For ThO2 (fluorite), we search for the shear strain between [001] and [110] that yields a mean nearest-neighbour distance of 2.398 Å within 0.002 Å, running vdW-DF-cx calculations in VASP. We restrict the runs to 0, +1.8, +3.6 and +5.4 %, and no intermediate settings are computed.

A first run at 0 % returns 2.414 Å. With the first run at the edge of the range and its value too high, every remaining candidate lies on one side. The search turns to +3.6 % and obtains 2.383 Å. The two most recent runs define a straight line that meets the target at about +1.9 %. The run at +1.8 %, the nearest available setting, gives 2.398 Å. This meets the target of 2.398 Å within the tolerance, so no further runs are needed.